**Finding the biaxial strain in the (110) plane at which BAs (zinc blende) reaches a target density**

Question: at which biaxial strain in the (110) plane does the density of BAs (zinc blende) reach 5.212 g/cm³, within 0.010 g/cm³? Calculations with MACE-MPA-0 in MACE answer it. Runs are possible only at -1.2, 0, +1.2 and +2.4 %.

We start at 0 % and get 5.129 g/cm³.

Because stretching a crystal usually lowers its density, a value that is too low calls for a step toward −1.2 %. That run yields 5.205 g/cm³. The value falls within the tolerance. No further run is needed.